**Finding the biaxial strain in the (001) plane that gives NbWMoSi6 (Fmm2) a target volume per atom**

For NbWMoSi6 (Fmm2), the volume per atom should come to 13.486 Å³, within 0.030 Å³. Calculations with PET-MAD-S 1.6 in UPET 0.3.1 determine the biaxial strain in the (001) plane needed. Calculations are available only at the following settings: -0.8, 0, +0.8 and +1.6 %.

Starting at 0 %, the run gives 13.672 Å³. So far the result is too high. It is known that stretching a crystal usually gives it more volume. The search therefore continues with -0.8 % and obtains 13.488 Å³. The result is close enough to the target of 13.486 Å³, and the search stops here.